**Finding the biaxial strain in the (001) plane that gives Ni5Pd3 (Pm) a target density**

The task is to find the biaxial strain in the (001) plane that gives Ni5Pd3 (Pm) a density of 10.22 g/cm³, to within 0.03 g/cm³. The runs use MEAM in LAMMPS 22 Jul 2025. Calculations are available only at the following settings: -2.4, -1.2, 0, +1.2 and +2.4 %.

The first run, at 0 %, gives 10.05 g/cm³. So far the result is too low. It is known that stretching a crystal usually lowers its density. The search therefore continues with −2.4 % and obtains 10.37 g/cm³.

A straight line through the last two runs reaches the target at about −1.3 %. The nearest available setting is −1.2 %, which gives 10.21 g/cm³. The result is close enough to the target of 10.22 g/cm³, and the search stops here.